For ZnGeP2 (chalcopyrite), we search for the uniaxial strain along z that brings the energy above the undeformed crystal to 1.6 meV/atom, within 0.3 meV/atom. Each run uses PBE in the unnamed code. The available runs use +0.75, +1.5, +2.25 and +3 %, and nothing lies in between.

Starting at +3 %, we find 6.7 meV/atom. At this point the value is too high. The next run uses +2.25 %, because the energy rises as the crystal is deformed further, and it gives 3.8 meV/atom. The last step goes the right way but not far enough, so we move on to +1.5 %. It gives 1.7 meV/atom. This lies within the tolerance, so the search stops after three runs.

All runs from the steps above appear in the table below, in the sequence in which they take place.

| strain (%) | energy above the undeformed crystal (meV/atom) |
|---|---|
| 3 | 6.7 |
| 2.25 | 3.8 |
| 1.5 | 1.7 |